Target: a lattice parameter a of 3.150 Å for Mo (bcc), within 0.001 Å. The setting varied is pressure, and each run uses PBE in CP2K. No settings other than 0, 2.5, 5 and 7.5 GPa are available for calculation.

Starting at 0 GPa gives 3.169 Å. With the result too high and given that pressure usually shortens the lattice parameters, the search moves to 5 GPa: 3.150 Å. That is close enough to 3.150 Å, and the search finishes here.